### Finding a target mean nearest-neighbour distance within crystals of three elements

I look among 14 crystals of three elements for one with a mean nearest-neighbour distance of 2.58 Å within 0.02 Å, calculating each candidate in turn with PET-OMAD-S in UPET 0.3.1. The mean atomic mass of each candidate is already known and is listed below.

```
candidate	structure	mean atomic mass (u)
NiPdSi2	P2_1	55
GaPt6Pb	P4/mmm	181
GaInP2	Pmn2_1	62
GaIn3Pt2	P-4m2	134
Hg3Te2Se	I-4m2	156
SiGe5Pb4	Imm2	122
TiTaCu2	Heusler	89
Sr3SbP	Pmm2	83
WAsSe4	I4_1/a	96
K3AuO	Pm-3m	66
V2ZnO6	C2/m	29
Nb2As3P	Cm	74
CaSc2Sn2	P4mm	73
Sc2ZnS4	spinel	41
```

I chose candidates with this in mind: among crystals of three elements, earlier results show that the mean nearest-neighbour distance is mostly larger where the mean atomic mass is higher.

The first candidate is NiPdSi2, with a mean nearest-neighbour distance of 2.42 Å.

Too low, so next comes Nb2As3P with a higher mean atomic mass of 74 u, giving 2.57 Å.

This crystal meets the target of 2.58 Å, which ends the search.